The question was at which biaxial strain in the (001) plane the volume per atom of WMo3O12 (Pm) reached 12.98 Å³, within 0.02 Å³. It was answered with rVV10 calculations in VASP 6.6.1. Runs were available for -2.4, -1.2, 0, +1.2 and +2.4 %, and only for these.

Starting at +1.2 %, the calculation returned 12.94 Å³. It is known that stretching a crystal usually gives it more volume. With the value too low, +2.4 % was chosen next and gave 13.04 Å³. For the target of 12.98 Å³, the search stopped at the neighbouring settings +1.2 % and +2.4 %, whose results lay on opposite sides of it and outside the tolerance. Of these, +1.2 % came closer, with 12.94 Å³. A straight-line estimate between the two gave about +1.7 %.